Determination of the biaxial strain in the (100) plane yielding a specified volume per atom for RbReO4 (I4_1/a)

A volume per atom of 19.057 Å³, within 0.030 Å³, was sought for RbReO4 (I4_1/a) by varying the biaxial strain in the (100) plane. All runs were performed with PBEsol in Quantum ESPRESSO. Runs are restricted to the settings 0, +1, +2 and +3 %.

Initially, a value of 18.843 Å³ was obtained at +1 %.

Because stretching a crystal usually gives it more volume, a value that is too low indicates on which side the next setting should lie. Accordingly, +2 % was tried, with a result of 19.040 Å³. This lies within the tolerance, and the search was ended after two runs.